Candidates: 11 crystals that contain indium. The formation energy of each is calculated in turn with PBE in the unnamed code until one reaches -0.4168 eV/atom within 0.0500 eV/atom. The candidates and their known mean atomic mass values are as follows.

| candidate | structure | mean atomic mass (u) |
|---|---|---|
| AlGa2In2As2P3 | Cm | 63.9 |
| In3Sb2As | C222 | 110.5 |
| Cs3K9In2As6 | Pm | 71.5 |
| Sc3GaInN5 | Cm | 38.9 |
| TiIn3O6 | R3 | 48.8 |
| Y2Sc3InN6 | C2/m | 42.6 |
| KInP2S7 | C2 | 40.0 |
| InCu6Sn | Pmm2 | 76.9 |
| In4Ni6AuPd | Pmm2 | 92.9 |
| ScGaInN3 | C2/m | 45.3 |
| In4SbAsP2 | R3m | 89.7 |

Among crystals that contain indium, mean atomic mass and formation energy mostly rise together in earlier results: a higher mean atomic mass goes with a higher formation energy. The search uses this.

First run: In4SbAsP2, giving -0.1702 eV/atom.

Since the value exceeds the target, InCu6Sn is chosen next for its lower mean atomic mass of 76.9 u. Result: 0.2635 eV/atom.

Against the rule of thumb, InCu6Sn moved the result away from the target. The mean atomic mass does not determine the outcome alone. The search goes on. To bring the value down, a crystal with a lower mean atomic mass is taken: ScGaInN3, at 45.3 u. Its result is -0.4457 eV/atom.

This is the crystal sought, and the search ends.